# Matching a target formation energy within crystals of space group Immm

Using SevenNet-0+D3(BJ) in SevenNet, we calculate the formation energy of 12 crystals of space group Immm one by one until one reaches −1.69 eV/atom within 0.09 eV/atom. Each candidate already has a calculated mean nearest-neighbour distance, shown in the table.

```
candidate  mean nearest-neighbour distance (Å)
Ga2InN3                                   2.13
Hf2TiSnO8                                 2.02
HfSiSn2O8                                 1.91
Sc6AlN7                                   2.17
Sc4InN5                                   2.23
SiGeO4                                    1.80
Sc2InN3                                   2.24
YSc6N7                                    2.23
Sc6InN7                                   2.23
Zr2HfSiO8                                 1.92
HfSiGe2O8                                 1.86
Al2InN3                                   2.03
```

The search draws on earlier results for crystals of space group Immm, in which the formation energy is mostly higher where the mean nearest-neighbour distance is larger.

1. The first candidate is Sc6AlN7, and its formation energy comes out as −1.99 eV/atom.
2. The result falls short of the target. We therefore pick Sc4InN5, whose mean nearest-neighbour distance is larger at 2.23 Å, and obtain −1.68 eV/atom.

With this result the search finds its crystal and stops after two runs.